Determination of the biaxial strain in the (001) plane that gives KTaO3 (cubic perovskite) a specified mean nearest-neighbour distance

For KTaO3 (cubic perovskite), the biaxial strain in the (001) plane is varied until the calculated mean nearest-neighbour distance equals 2.180 Å within 0.002 Å. All runs use LAK in VASP. Only the following settings can be evaluated: -2, -1, 0, +1 and +2 %.

A first calculation at 0 % yields 2.172 Å.
At this stage the result is too low. It is known that stretching a crystal usually moves its atoms apart. The search therefore moves to +1 %, where the value is 2.179 Å.
This satisfies the tolerance, and the search is concluded.